Calculations with GLLB-SC in GPAW were run to find the biaxial strain in the (0001) plane that brought the band gap of GaN (wurtzite) to 3.24 eV within 0.03 eV. The crystal structures had been relaxed with PBEsol beforehand. No runs could be made outside the settings 0, +1, +2 and +3 %.

The first run, at +3 %, gave 2.71 eV. The search started from an end setting, where the value was found to be too low. This left settings on one side only. +2 % followed and yielded 2.89 eV. A linear estimate from the last two results put the target at about +0.1 %. The run was made at 0 %, the closest setting, and gave 3.23 eV. The result met the target of 3.24 eV within the tolerance, so no further runs were made.